Our target is a formation energy of -0.36 eV/atom, within 0.07 eV/atom, among 11 crystals of space group P4/nmm that contain phosphorus. Candidates are calculated one at a time with PET-MAD-S 1.6 in UPET. Each candidate's volume per atom is already available from earlier calculations, and we list these values here.

```
candidate	volume per atom (Å³)
MgAuP	18.1
YInPt2P	19.5
YPt2SnP	19.6
SrCdPF	20.2
YPt2PbP	20.5
CaCdPF	18.5
MgAgP	17.6
ZrCuSiP	15.2
SrSnP	28.6
MgCuP	14.9
BaCdPF	22.5
```

For crystals of space group P4/nmm that contain phosphorus, earlier results indicate that the formation energy is mostly lower where the volume per atom is larger. We rely on this when choosing candidates.

Calculating YPt2SnP first, we find a formation energy of -0.90 eV/atom. Since the value is too low, the next candidate should have a smaller volume per atom. We chose MgAgP, with 17.6 Å³, and found -0.35 eV/atom. The result falls within the tolerance, so this is the crystal the search was after.